Calculations with PBEsol, carried out in VASP 6.6.1, were used to determine the biaxial strain in its plane at which the mean nearest-neighbour distance of NbWSe4 (single layer) equals 2.541 Å within 0.001 Å. Results exist for the settings 0, +0.5, +1 and +1.5 % only. Intermediate settings were not computed.

Starting at 0 %, the value obtained is 2.538 Å.

As stretching a crystal usually moves its atoms apart, and the value obtained so far was too low, the search continued with +0.5 %. The result was 2.540 Å. This value lies within the tolerance of the target, and the search stops after two runs.